**A target volume per atom among crystals that contain gallium**

Which of 8 crystals that contain gallium has a volume per atom of 15.29 Å³, within 0.70 Å³? I calculate the volume per atom with PET-MAD-S 1.6 in UPET 0.3.1, one candidate at a time.

The mean atomic mass of each candidate is already known and is listed below.

```
candidate	structure	mean atomic mass (u)
GaInAu2O4	C2/m	80.3
GaIn2BN4	P3m1	45.8
AlGa2Sb3	I-4m2	88.6
Ga2In3N5	Imm2	55.4
GaCdSbTe	R3m	107.9
LaGaPt	P-62m	134.6
AlGa4As5	R3m	68.0
Sc2AlGaN4	P4/mmm	30.3
```

Within crystals that contain gallium, the earlier data show that a higher mean atomic mass usually means a larger volume per atom. This guides which crystal I look at next.

For GaIn2BN4, the first crystal I calculate, the result is 12.12 Å³. Since the value is too low, I choose a crystal with a higher mean atomic mass, namely AlGa4As5 at 68.0 u. Its result is 22.84 Å³. A linear estimate based on the last two results points to a mean atomic mass of about 52.4 u. With 55.4 u, Ga2In3N5 is the closest candidate left. It gives 13.78 Å³. After three runs, I end the search here. Going by the results so far and the rule I used to choose candidates, the crystal I am looking for should have a mean atomic mass between 55.4 u and 68.0 u. None of the crystals I have not yet tried falls in that range. The closest I came was Ga2In3N5, with 13.78 Å³.